Target: a mean nearest-neighbour distance of 2.97 Å, within 0.04 Å, among 12 crystals that contain indium. Each candidate is calculated in turn with LDA in SIESTA. The table lists the known mean atomic mass of every candidate.

| candidate | mean atomic mass (u) |
|---|---|
| InB4As5 (R3m) | 53.3 |
| AlGa6InO12 (P1) | 37.6 |
| LiInBi4Sb4Te14 (P2/m) | 134.6 |
| GaIn3N4 (Cm) | 58.8 |
| MgIn2Se4 (I-42d) | 81.4 |
| In3SbP2 (P3m1) | 88.0 |
| In2SeS (P-6m2) | 85.2 |
| GaInAs2 (P-4m2) | 83.6 |
| ScAlIn2N4 (R3m) | 44.7 |
| Ca2In2O5 (I4/mmm) | 43.3 |
| Sc2Al3In3N8 (Cmm2) | 39.2 |
| YInAu2 (Heusler) | 149.4 |

The choice is guided by earlier results for crystals that contain indium: where the mean atomic mass is higher, the mean nearest-neighbour distance is mostly larger as well. We start with AlGa6InO12, which gives 1.86 Å. To raise the result, YInAu2 is chosen for its higher mean atomic mass of 149.4 u. It gives 2.95 Å. This lies within tolerance, so this crystal is the one sought.